At which strain along [0001] under uniaxial stress does the uniaxial stress of Ti2Al3PtRu4 (R3m) reach −7.14 GPa, within 1.00 GPa? This is determined here through PBE calculations in Quantum ESPRESSO 7.5. Calculations are available only at the following settings: -3, -1.5, +1.5 and +3 %.

Starting at +3 %, the value obtained is 7.31 GPa. At this stage the result is too high. It is known that more stretching needs more tensile stress. The search therefore moves to +1.5 %, where the value is 3.88 GPa.

A linear estimate from the last two results places the target near −3.3 %. At −3 %, the closest setting available, the value is −9.27 GPa. Since the target falls between the values at −3 % and +1.5 %, the next run is made at −1.5 %, between them, and yields −4.35 GPa. The results for the adjacent settings −3 % and −1.5 % enclose the target of −7.14 GPa, yet both lie outside the tolerance. The search thus ends without a match. The better of the two is −3 %, at −9.27 GPa. Linear interpolation between the results indicates a crossing at about −2.4 %.